## SnS2 (P6_3mc): choosing the biaxial strain in the (0001) plane to reach a target volume per atom

The question here is at which biaxial strain in the (0001) plane the volume per atom of SnS2 (P6_3mc) reaches 22.066 Å³, within 0.030 Å³. We answer it with LDA calculations in SIESTA 5.4.2. The choice is limited to -1, 0, +1 and +2 %. Runs at other settings are not possible.

We start at 0 % and obtain 21.869 Å³. The result so far is too low, and stretching a crystal usually gives it more volume. On that basis the search continues with +1 %, which returns 22.087 Å³. This is within the tolerance, so the search ends here. Interpolation between the runs puts exactly 22.066 Å³ at roughly +0.90 %.